Which of 9 crystals that contain aluminium has a band gap of 2.28 eV, within 0.09 eV? We calculate the band gap with LDA in GPAW, one candidate at a time. Before these calculations, all structures were relaxed with a different method, r2SCAN+D3(BJ). The mean atomic mass of each candidate is already known and is listed below.

| candidate | structure | mean atomic mass (u) |
|---|---|---|
| TaAlSe4 | P-6m2 | 87 |
| ScAlCl6 | R3 | 36 |
| AlB5PN5 | P3m1 | 15 |
| AlIn3Se4 | Cm | 86 |
| AlPbTe3 | P-31m | 123 |
| AlTe | C2/m | 77 |
| AlB3N4 | Imm2 | 14 |
| NbAlAs2I2 | P2/m | 87 |
| Al4PN3 | P-6m2 | 23 |

Among crystals that contain aluminium, a higher mean atomic mass has mostly gone with a smaller band gap in earlier results. This guides which candidate to try next. First, NbAlAs2I2 is calculated, with a result of 0.00 eV. The result lies below the target, so we pick AlB5PN5, whose mean atomic mass of 15 u is lower. Its result is 0.00 eV. The value is too low. AlB3N4, whose mean atomic mass is lower at 14 u, comes next and gives 2.26 eV. This matches the target of 2.28 eV within the tolerance, so this crystal is the one we were looking for, found after three runs.